For CdTe (wurtzite), the biaxial strain in the (11-20) plane that gives a density of 5.930 g/cm³ within 0.010 g/cm³ is determined with PBEsol, using VASP 6.6.1. Runs are restricted to -2, -1, 0, +1 and +2 %.

A value of 5.877 g/cm³ results from the initial run at −1 %.

Because stretching a crystal usually lowers its density, and the value so far is too low, the search was moved to −2 %. A value of 5.929 g/cm³ was found. This is within the tolerance, and the search ends after two runs.